Using r2SCAN+D3(BJ) in VASP 6.6.1, I look for the pressure at which AlGaIn2P4 (R3m) reaches a band gap of 1.341 eV, within 0.007 eV. Runs are available at 0, 1, 2 and 3 GPa and at no other settings.

Run one, at 0 GPa: 1.295 eV. My first run used the setting at one end of the range, and its result came out too low. That leaves only settings on one side, so I ran 2 GPa next, which gives 1.386 eV. A linear estimate from the two latest runs gives about 1.0 GPa. The closest setting I can use is 1 GPa. It gives 1.343 eV. It matches the target of 1.341 eV within the tolerance. Search complete.